To identify a crystal with a formation energy of -0.5041 eV/atom (tolerance 0.1000 eV/atom) among 12 crystals of four elements, HSE06 calculations were run in the unnamed code for one candidate at a time.

The table below lists the mean atomic mass, known in advance for each candidate.

```
candidate	structure	mean atomic mass (u)
ZrHfTi2Si4	Pm	59.7
Zn3CdHg2O6	Cm	67.1
Zr2TiSiO8	Cmm2	32.2
Ti2Mo2SiGe	P4mm	64.7
NiPtSiGe	Pmn2_1	88.6
Ti6TaCu4Mo	I4/mmm	68.2
In3Ag3Te5Se	Cm	115.4
SiGePb6O2	P4/mmm	137.6
Nb3V3CoRh	R3	74.2
La2AlInO6	R-3	51.6
Ba2TaBiO6	R-3	76.1
Ta2VCN2	Pm	75.5
```

Earlier results for crystals of four elements showed that those with a higher mean atomic mass mostly had a higher formation energy. This guided the choice of candidates. The first candidate was ZrHfTi2Si4, for which the formation energy came out as -0.8814 eV/atom. The next candidate, Zn3CdHg2O6, was chosen for its higher mean atomic mass of 67.1 u, because the previous value was too low. It gave -0.9298 eV/atom. The result for Zn3CdHg2O6 moved away from the target, against the rule of thumb, so the mean atomic mass did not determine the outcome by itself. The search continued. Since the value fell short of the target, the next candidate had a higher mean atomic mass. This was Ta2VCN2 (75.5 u), which gave -0.8506 eV/atom. According to a linear estimate, the target corresponded to a mean atomic mass of about 112.3 u. The next candidate was In3Ag3Te5Se (115.4 u), which gave -0.2766 eV/atom. Fitting a straight line to the last two points gave a mean atomic mass of roughly 99.6 u for the target. The candidate nearest to this, NiPtSiGe (88.6 u), gave -0.5609 eV/atom. This matched the target of -0.5041 eV/atom within the tolerance, so this crystal was the one being looked for.